Target: volume per atom of SiGe (wurtzite) equal to 21.200 Å³, tolerance 0.010 Å³. Variable: strain along [1-100] under uniaxial stress. Method: PBEsol. Program: VASP. Runs are available only at the following settings: -2.25, -1.5, -0.75 and 0 %.

First run: setting -2.25 %, result 20.909 Å³. Because stretching a crystal usually gives it more volume, and the value obtained so far is too low, the search moves to -1.5 %. This run gives 21.006 Å³. A straight line through the two most recent results crosses the target at approximately 0.00 %. Calculated at 0 %: 21.205 Å³. This value lies within the tolerance around the target of 21.200 Å³, so the search stops here.